We want to find the thickness of a film with (10-10) faces at which AlN (wurtzite) has an electron affinity of 2.579 eV, allowing a tolerance of 0.009 eV. The calculations use HSE06@PBE in GPAW 26.7.0. The geometries were taken from an earlier relaxation with PBEsol. The available settings for this search are 8.1, 10.8, 13.5 and 16.2 Å, so the answer has to be taken from these alone.

Starting at 10.8 Å, we obtain 2.675 eV. That result is too high. To see which direction lowers it, a second run is made at 16.2 Å, giving 2.585 eV. This is within the tolerance, and the search ends with two runs in total.